### Finding a target surface energy among films that contain aluminium

Among 15 films that contain aluminium, the task is to find one with a surface energy of 0.51 J/m², within 0.02 J/m². Candidates were run with EAM in LAMMPS, one by one. Previous calculations already provide the mean nearest-neighbour distance for all candidates. They are collected in the table.

| candidate | crystal structure | film | mean nearest-neighbour distance (Å) |
|---|---|---|---|
| Al5Cu(100) | Cmmm | 7.9 Å | 2.61 |
| AlCuAg(11-20) | P3m1 | 4.2 Å | 2.61 |
| TiAl(110) | P4/mmm | 16.0 Å | 2.81 |
| AlPb(100) | C2/m | 15.8 Å | 2.97 |
| AlCoAg(11-20) | P3m1 | 5.6 Å | 2.54 |
| Al2CoNi2(010) | Imm2 | 5.3 Å | 2.45 |
| Ti2AlCu(110) | Pmmm | 4.7 Å | 2.71 |
| Al3Cu(010) | C2/m | 7.0 Å | 2.69 |
| Al2CuAg(11-20) | R3m | 4.3 Å | 2.65 |
| TiAl4Cu(010) | Amm2 | 5.9 Å | 2.74 |
| Al3Ag(001) | C2/m | 4.8 Å | 2.68 |
| Al2CuAg2(001) | C2/m | 9.3 Å | 2.75 |
| TiAl2(001) | I4_1/amd | 18.2 Å | 2.82 |
| Al2NiAg(11-20) | R3m | 7.1 Å | 2.62 |
| Al3Ni2(11-20) | P-3m1 | 8.0 Å | 2.42 |

Within films that contain aluminium, the mean nearest-neighbour distance and the surface energy have mostly moved in opposite directions in earlier results: a larger mean nearest-neighbour distance, a lower surface energy. That helps decide where to look. The first candidate is Ti2AlCu(110), whose surface energy comes out at 1.23 J/m². Since the value is too high, the next candidate should have a larger mean nearest-neighbour distance. That is AlPb(100), at 2.97 Å, and it yields 0.50 J/m². This crystal meets the target of 0.51 J/m² and is the one we wanted. The search took two runs.